Target: a density of 9.39 g/cm³ for TaPtSe4 (P2/m), within 0.03 g/cm³. The setting varied is pressure, and each run is carried out with PBE+D3(BJ) in VASP. Only the settings 0, 1, 2 and 3 GPa are available for runs in this workflow.

We start at 0 GPa, which gives 8.81 g/cm³. Because pressure raises the density and the current value is too low, the workflow selects 2 GPa as the next setting. It returns 9.21 g/cm³. The last two runs, joined by a straight line, point to about 2.9 GPa. Running at the nearest available setting, 3 GPa, gives 9.37 g/cm³. This lies within the tolerance, so the search ends.